# Determination of the biaxial strain in the (0001) plane required for a target density of states near the Fermi level in TiMn2 (P6_3/mmc)

Calculations at the PBE level with VASP 6.6.1 were used to find the biaxial strain in the (0001) plane for which the density of states near the Fermi level of TiMn2 (P6_3/mmc) equals 1.38 states/eV per atom to within 0.01 states/eV per atom. The search is limited to the values -2, -1, 0, +1 and +2 %, at which calculations can be performed.

At 0 %, a value of 1.33 states/eV per atom was obtained. A second run at −2 % was made to determine the direction, since the first value was too low. It yielded 1.28 states/eV per atom. From a straight line through the two most recent points, the target is expected at about +2.0 %. The run at +2 %, the nearest available setting, yielded 1.39 states/eV per atom. This is within the tolerance, and the search was therefore ended.